## Identification of a crystal with the required ionisation energy among films with (001) faces that contain oxygen

The ionisation energy is calculated with PBEsol in SIESTA for one candidate at a time, until one of 9 films with (001) faces that contain oxygen gives 6.633 eV within 0.100 eV. From previous calculations, the band gap is available for each candidate. These values are given below.

| candidate | crystal structure | film | band gap (eV) |
|---|---|---|---|
| CsClO4(001) | F-43m | 8.1 Å | 5.61 |
| LuNbO4(001) | P2/c | 10.4 Å | 3.29 |
| LiGaO2(001) | I4_1/amd | 10.7 Å | 1.38 |
| ZrO2(001) | P2_1/c | 7.8 Å | 3.80 |
| SiO2(001) | P4_32_12 | 5.3 Å | 3.48 |
| Al4GeO8(001) | C2/m | 7.6 Å | 1.72 |
| SrMgO2(001) | Pnma | 16.3 Å | 2.97 |
| ZnO(001) | rock salt | 10.7 Å | 1.02 |
| SiGeO4(001) | P2_1/c | 4.7 Å | 4.22 |

Among films with (001) faces that contain oxygen, a larger band gap has mostly been found together with a higher ionisation energy in earlier calculations, and the search is guided accordingly.

An ionisation energy of 7.684 eV is obtained for SiO2(001), the first candidate. Since the value is too high, Al4GeO8(001) is calculated next for its smaller band gap of 1.72 eV. The result is 6.736 eV. A straight line through the last two results puts the target at a band gap of about 1.53 eV. LiGaO2(001) comes nearest among those left (1.38 eV) and gives 5.660 eV. No crystal meeting the target of 6.633 eV was found. The results and the search rule place the required band gap in the interval from 1.38 eV to 1.72 eV, and this interval is not reached by any candidate not yet computed. The result closest to it was that of Al4GeO8(001), with 6.736 eV.